For W3MoSe8 (Pmm2), a volume per atom of 21.3 Å³ is targeted, with a tolerance of 0.1 Å³. The biaxial strain in the (010) plane is varied, and each setting is calculated with PBE+D3(BJ) in VASP 6.6.1. The available runs cover the settings 0, +1.5, +3 and +4.5 %. No other setting can be run.

At 0 %, the result is 19.8 Å³. The value obtained so far was too low. It is known that stretching a crystal usually gives it more volume. The next run therefore used +3 %, on the side this points to. It gave 20.8 Å³.

Drawing a straight line through the last two points places the target near +4.5 %. At +4.5 %, the nearest setting, the result is 21.3 Å³. This result lies within the tolerance, so the search ends here.